The question is which number of layers gives Ge2SeS (Pmc2_1) a band gap of 1.122 eV, within 0.030 eV. It was answered by calculations with rev-vdW-DF2 in VASP 6.6.1. Bear in mind that we can only look at 1, 2, 3 and 4 layers, since those are the settings for which runs can be done here.

Starting from 4 layers, the first result is 0.769 eV. The first run sat at one end of the available settings and its value came out too low. That leaves only the settings on one side, so the next run uses 2 layers, which gives 1.122 eV. That meets the target within the tolerance, which ends the search after two runs.